We search for the biaxial strain in the (0001) plane that brings the density of YSc2In3N6 (P3m1) to 6.746 g/cm³ within 0.020 g/cm³, using PBEsol in VASP. We can run calculations only at -1, 0, +1 and +2 %.

The search begins at 0 %, which gives 6.786 g/cm³. The current result is too high, and stretching a crystal usually lowers its density. The search therefore tries +2 % next and obtains 6.597 g/cm³.

The results at 0 % and +2 % fall on either side of the target, so we run +1 % in between and obtain 6.690 g/cm³. This search ends without a qualifying setting. The neighbouring settings 0 % and +1 % bracket the target of 6.746 g/cm³, and neither falls within the tolerance. The closest result belongs to 0 %, at 6.786 g/cm³. Linear interpolation between the two results gives about +0.4 % for the target.